This section reports on a search among 8 films with (11-20) faces for one with an electron affinity of 3.76 eV, with a tolerance of 0.07 eV. Each candidate is calculated in turn with HSE06@PBE in GPAW. All calculations start from structures that had previously been relaxed with PBE. Earlier calculations give the following values of the band gap for the candidates.

| candidate | crystal structure | film | band gap (eV) |
|---|---|---|---|
| BaMgC2O6(11-20) | R-3m | 10.2 Å | 5.83 |
| AlAgO2(11-20) | R-3m | 8.7 Å | 2.67 |
| CdTe(11-20) | wurtzite | 9.4 Å | 2.21 |
| ZnSiN2(11-20) | P3m1 | 7.7 Å | 2.46 |
| ZnBeSe2(11-20) | P3m1 | 7.7 Å | 3.61 |
| LiAlS2(11-20) | R3m | 5.7 Å | 3.11 |
| Sr2IBrCl2(11-20) | R3m | 4.8 Å | 5.07 |
| BP(11-20) | wurtzite | 8.0 Å | 1.92 |

The choice among the candidates draws on earlier results for films with (11-20) faces, in which those with a larger band gap mostly have a smaller electron affinity.

The first candidate is BaMgC2O6(11-20), whose electron affinity comes out as 2.04 eV.

Since the value falls short of the target, the next candidate was chosen with a smaller band gap. This is LiAlS2(11-20), at 3.11 eV, and the result was 3.77 eV.

The result matches the target of 3.76 eV, so this is the crystal that was looked for.